This record asks which of 10 crystals of three elements has an effective electron mass of 0.622 mₑ, to within 0.010 mₑ. The effective electron mass is calculated for one candidate at a time with revTPSS in VASP 6.6.1. Before these calculations, all geometries had been optimised using rev-vdW-DF2.

Previous calculations supply the minimum direct gap of each candidate, shown in the table that follows.

| candidate | structure | minimum direct gap (eV) |
|---|---|---|
| MgSn3O4 | P4mm | 1.753 |
| MgPbO2 | P4mm | 2.058 |
| MgGeO2 | P4mm | 1.647 |
| MgPb3O4 | P4mm | 1.970 |
| MgGe3O4 | P4mm | 1.597 |
| WMoTe4 | P-6m2 | 0.932 |
| CrMoO6 | P2_1/m | 1.731 |
| Pb2SeS | Amm2 | 0.999 |
| Al2PCl | P3m1 | 0.791 |
| CaPbCl4 | P4/nmm | 3.606 |

Earlier results for crystals of three elements show that those with a larger minimum direct gap mostly have a larger effective electron mass, and this guided the choice of candidates.

Pb2SeS is calculated first and gives 0.164 mₑ.

As the result falls short of the target, the next candidate has a larger minimum direct gap. MgPb3O4 (1.970 eV) yields 0.435 mₑ.

To bring the value up, a candidate with a larger minimum direct gap is needed. MgPbO2, whose minimum direct gap is 2.058 eV, gives 0.684 mₑ.

The search ended without a match. On the results gathered and the rule that guided the search, the wanted crystal should have a minimum direct gap between 1.970 eV and 2.058 eV, but none of the untried candidates falls in that range. The closest result was that of MgPbO2, at 0.684 mₑ.